**Identification of a crystal with a given elastic constant C44 among crystals of three elements**

The aim was to identify, among 10 crystals of three elements, a crystal whose elastic constant C44 equals 61.9 GPa to within 3.0 GPa. Calculations at the PET-OMAD-S level were run with UPET 0.3.1 for one candidate at a time.

The candidates are listed below together with their volume per atom, taken from earlier calculations.

| candidate | volume per atom (Å³) |
|---|---|
| HfHg2Se4 (I-4) | 28.00 |
| Mg2Cd3Ag3 (P-6m2) | 18.36 |
| GeSnO3 (cubic perovskite) | 12.89 |
| BaPdTe (I4_1md) | 28.67 |
| LiW2O6 (Fm-3m) | 12.51 |
| LiTa2Mo (Heusler) | 15.70 |
| BaCu2Se2 (I4/mmm) | 20.67 |
| SrCo2Si2 (I4/mmm) | 15.87 |
| InAsO4 (I4_1/a) | 11.04 |
| Ta4NbC5 (I4/mmm) | 10.96 |

Among crystals of three elements, a larger volume per atom has mostly been found together with a lower elastic constant C44 in earlier results. The choice of the next candidate is guided by this.

The first candidate was Mg2Cd3Ag3, for which an elastic constant C44 of 38.4 GPa was obtained. The value falls short of the target. Accordingly, GeSnO3, whose volume per atom is smaller at 12.89 Å³, was calculated next and yielded 51.4 GPa. A result below the target was obtained, so Ta4NbC5 was selected, having a smaller volume per atom of 10.96 Å³. The calculation gave 106.8 GPa. A linear estimate from the last two results indicated a volume per atom of about 12.52 Å³. The nearest remaining candidate, LiW2O6 (12.51 Å³), yielded 63.6 GPa. This crystal meets the tolerance and is recorded as the result of the search, which required four runs.